## Selection of a crystal by minimum direct gap from crystals that contain hydrogen

The aim is to find, among 12 crystals that contain hydrogen, one with a minimum direct gap of 5.15 eV, within 0.10 eV. Candidates are calculated one after the other with PBE in VASP.

The table lists the formation energy of every candidate, taken from earlier calculations.

```
candidate          structure  formation energy (eV/atom)
Ba2Hf2H3N3             P-4m2                      −0.925
InHO2                 Pmn2_1                      −1.393
RbPH2O4               P2_1/c                      −1.853
NaHO                    Cmcm                      −1.329
Li2HIO                  Pnma                      −1.508
Na3PH6O7                  R3                      −1.581
LiCuHBr                  R3m                      −0.464
TaNbH2O6                C2/c                      −2.214
Rb2HCl                P4/mbm                      −0.991
MgTlH3      cubic perovskite                       0.069
Rb5H4Cl               I4/mmm                      −0.462
KNaH2Se2                  Pm                      −0.615
```

For crystals that contain hydrogen, earlier results link a higher formation energy to a smaller minimum direct gap in most cases. Candidates are chosen with this in mind. The first candidate is LiCuHBr. Its minimum direct gap comes out as 2.31 eV. Below target, so the next candidate is RbPH2O4, with a lower formation energy of −1.853 eV/atom. It gives 5.16 eV. The crystal meets the criterion, so no further candidate is needed. Total: two runs.